In this exercise, we look for the strain along [001] under uniaxial stress at which MgF2 (rutile) has a c-axis lattice thermal conductivity at 300 K of 28.7 W/(m K), to within 0.4 W/(m K). The calculations use PBEsol in VASP 6.6.1. Keep in mind that runs exist for -2, -1, 0, +1 and +2 % only.

The first run, at +1 %, gives 25.4 W/(m K).

The value lies below the target, and one run alone does not show the direction. So we also calculate at 0 % and get 27.1 W/(m K).

Drawing a straight line through the last two results, we expect the target at about −0.9 %. We run at the closest available setting, −1 %, and get 28.7 W/(m K).

This is within the tolerance, so the search ends here.